The search covers 14 films with (010) faces and seeks an ionisation energy of 4.836 eV, within 0.100 eV, using PBE+D3 in VASP for one candidate after another. Before these calculations, a relaxation with PBE fixed the crystal structures. The table below lists the band gap for each candidate, taken from earlier calculations.

<table>
<tr><th>candidate</th><th>crystal structure</th><th>film</th><th>band gap (eV)</th></tr>
<tr><td>SiGeN2O(010)</td><td>Cm</td><td>9.0 Å</td><td>1.8</td></tr>
<tr><td>Si4GeC3(010)</td><td>Cm</td><td>8.1 Å</td><td>0.5</td></tr>
<tr><td>Cd2SnO4(010)</td><td>Pbam</td><td>10.1 Å</td><td>0.7</td></tr>
<tr><td>AlGa2P3(010)</td><td>Imm2</td><td>11.7 Å</td><td>1.2</td></tr>
<tr><td>AlGaInAs3(010)</td><td>–</td><td>10 Å, As at the surface</td><td>0.8</td></tr>
<tr><td>Al3InSb2P2(010)</td><td>Cm</td><td>10.6 Å</td><td>0.9</td></tr>
<tr><td>Si2GeN4(010)</td><td>P2_1/m</td><td>6.0 Å</td><td>1.5</td></tr>
<tr><td>LiInSe2(010)</td><td>Pna2_1</td><td>12.8 Å</td><td>1.8</td></tr>
<tr><td>Mg2ZnCdO4(010)</td><td>Amm2</td><td>16.0 Å</td><td>1.0</td></tr>
<tr><td>Al5Ga5In5As9P6(010)</td><td>–</td><td>10 Å, P at the surface</td><td>0.8</td></tr>
<tr><td>AlGaIn3As3N2(010)</td><td>Cm</td><td>7.8 Å</td><td>0.7</td></tr>
<tr><td>BaPSe3(010)</td><td>P2_1/c</td><td>8.1 Å</td><td>0.1</td></tr>
<tr><td>GeSnO4(010)</td><td>Cmmm</td><td>13.3 Å</td><td>0.8</td></tr>
<tr><td>SiGeO4(010)</td><td>P2_1/c</td><td>8.7 Å</td><td>2.8</td></tr>
</table>

The search relies on a trend from earlier results for films with (010) faces: where the band gap is larger, the ionisation energy is mostly higher as well. The search starts with GeSnO4(010), whose ionisation energy comes out at 7.423 eV. That is too high, so the next candidate has a smaller band gap: BaPSe3(010), with a band gap of 0.1 eV. It gives 4.328 eV. A linear estimate from the last two results places the target near a band gap of 0.2 eV. The closest candidate left is Si4GeC3(010), at 0.5 eV, which yields 4.768 eV. The search ends here, after three runs, with this crystal as the answer.